Out of 13 crystals of three elements, which one has a minimum direct gap of 0.983 eV (within 0.100 eV)? To find out, we calculated the minimum direct gap for the candidates one after the other, using r2SCAN+rVV10 in the unnamed code.

Here are the volumes per atom of all the candidates, as found in earlier calculations.

| candidate | structure | volume per atom (Å³) |
|---|---|---|
| W2MoO9 | Cmmm | 14.8 |
| Ba3Sc2O6 | I4/mmm | 16.6 |
| In2SeS | Cm | 28.0 |
| HfSnO4 | Cmmm | 12.3 |
| LiNbO3 | R3c | 10.5 |
| Ga3As2P | I-4m2 | 21.7 |
| Ca2SnO4 | Pbam | 12.9 |
| Bi2Te2S | R-3m | 31.8 |
| SiGeS4 | P-4m2 | 21.5 |
| BiSbTe3 | R3m | 33.9 |
| PbHCl2 | P2_1/c | 25.7 |
| In2CdF4 | I4/mmm | 18.3 |
| CdSb4Te7 | P-3m1 | 31.9 |

Earlier results for crystals of three elements show that those with a larger volume per atom mostly have a smaller minimum direct gap. We used this to guide which candidate to try.

We started with Ba3Sc2O6, which gives 2.341 eV. This is too high, so next we tried a crystal with a larger volume per atom: PbHCl2, whose volume per atom is 25.7 Å³. It gives 1.659 eV. The result is too high. Bi2Te2S, with a volume per atom of 31.8 Å³, is a candidate with a larger volume per atom, and it gives 0.573 eV. From a straight line through the last two results, the target lies at a volume per atom of about 29.5 Å³. The nearest candidate left is In2SeS, with 28.0 Å³, giving 1.030 eV. That is close enough, so this is the one.